A crystal with a set minimum direct gap, sought among crystals of three elements

The task is to find, among 12 crystals of three elements, a crystal whose minimum direct gap is 1.5 eV, with a tolerance of 0.2 eV. Each candidate is calculated in turn using GLLB-SC in GPAW. The calculations use structures that had previously been relaxed with PBE+D3(BJ).

The mean atomic mass is already known for every candidate and is listed in the table below.

\begin{tabular}{lr}
\hline
candidate & mean atomic mass (u) \\
\hline
BiSbTe3 (C2/m) & 142.7 \\
WTeS (C2/m) & 114.5 \\
CaMgCl4 (P2/m) & 34.4 \\
Hf3SnS8 (P-3m1) & 75.9 \\
HfSn4S10 (P-3m1) & 64.9 \\
MgIBr (P3m1) & 77.0 \\
MgZnCl4 (C2/m) & 38.6 \\
ScAuCl4 (C2/m) & 64.0 \\
CdPb2I6 (P3m1) & 143.1 \\
In2SeS (R3m) & 85.2 \\
W3TeS5 (Cm) & 93.3 \\
Sn2SeS3 (Pm) & 68.8 \\
\hline
\end{tabular}

For crystals of three elements, previous results indicate that the minimum direct gap is mostly smaller where the mean atomic mass is higher. The search makes use of this when choosing the next crystal.

Starting with MgZnCl4, we obtain a minimum direct gap of 7.1 eV. Since the value exceeds the target, the next candidate should have a higher mean atomic mass. This is WTeS, at 114.5 u, which yields 1.5 eV. This is the crystal that was sought, so the search stops after two runs.